At which biaxial strain in its plane does the minimum direct gap of GaInS2 (single layer) reach 2.348 eV within 0.020 eV? Determined by calculations with r2SCAN in GPAW. Of all settings, only -1, -0.5, 0, +0.5 and +1 % can be used for runs.

Starting at +1 %, the result is 2.252 eV. The first run used the extreme setting, and its value was too low, so only settings on one side remain. Next is 0 %, giving 2.466 eV. A straight line through the last two results points to about +0.55 %. The nearest setting, +0.5 %, gives 2.358 eV. That matches 2.348 eV within tolerance, and the search stops here, after three runs.